This section searches 11 films with (11-20) faces for one with an electron affinity of 3.62 eV. A deviation of 0.10 eV is allowed. Each candidate is calculated separately with HSE06@PBE in GPAW. The structures used here come from an earlier relaxation with r2SCAN.

We begin with known values. The following table gives the band gap of each candidate from earlier calculations.

| candidate | crystal structure | film | band gap (eV) |
|---|---|---|---|
| CsAsF6(11-20) | R-3 | 3.7 Å | 8.3 |
| PbSbAsO6(11-20) | P312 | 10.4 Å | 4.0 |
| MgSe(11-20) | wurtzite | 4.2 Å | 4.0 |
| YTeCl(11-20) | P6_3mc | 8.5 Å | 2.8 |
| BaNa2S2(11-20) | P-3m1 | 9.1 Å | 3.4 |
| CsClO3(11-20) | R3m | 12.7 Å | 6.6 |
| AlAs(11-20) | wurtzite | 10.0 Å | 2.3 |
| KClO3(11-20) | R3m | 5.7 Å | 6.8 |
| Al2GaAsP2(11-20) | P3m1 | 3.9 Å | 2.8 |
| AlGa2As3(11-20) | P3m1 | 10.0 Å | 1.4 |
| GaInP2(11-20) | R3m | 8.0 Å | 2.0 |

Among films with (11-20) faces, a larger band gap mostly goes with a smaller electron affinity. This is known from earlier results. It helps us choose the next candidate. The first candidate is KClO3(11-20). Its electron affinity comes out as 0.82 eV. Since the value is too low, the search moves to a smaller band gap. The next candidate is AlGa2As3(11-20), with 1.4 eV. It gives 4.04 eV. I drew a straight line through the last two results. It meets the target at a band gap of roughly 2.1 eV. GaInP2(11-20) is nearest to this, with 2.0 eV, and gives 3.68 eV. The target of 3.62 eV is met within the tolerance. The search over crystals took three runs.